Using PET-OMAD-S in UPET 0.3.1, we look for the strain along [0001] under uniaxial stress that brings the mean nearest-neighbour distance of SrCa2P2O8 (R-3m) to 1.740 Å, allowing a tolerance of 0.001 Å. It should be kept in mind that the calculations were restricted to 0, +1.2, +2.4 and +3.6 %.

We begin at +3.6 %, where the calculation yields 1.759 Å. The current value is too high, and the physics offers a clear guide here: stretching a crystal usually moves its atoms apart. Following this, the search turns to +2.4 %, where the value is 1.752 Å. From a linear estimate based on the last two runs, the target should lie near +0.3 %. A run at the nearest available setting, 0 %, gives 1.740 Å. The value falls within the tolerance, and the search stops here, having used three runs.